Tuning the volume per atom of Al4CuRh (Cmmm) by pressure

This section records a search for the pressure at which the volume per atom of Al4CuRh (Cmmm) equals 15.5 Å³ to within 0.1 Å³. All runs used PBE in VASP. My runs can be set up at 0, 5, 10 and 15 GPa and nowhere else.

I started at 0 GPa, which gives 16.8 Å³. So far the value is too high. Since pressure lowers the volume per atom, I moved to 5 GPa, which gives 16.1 Å³.

A straight line through the two latest runs points to about 9.3 GPa. The nearest available setting is 10 GPa, where I obtained 15.5 Å³. This is within the tolerance, so I ended the search here.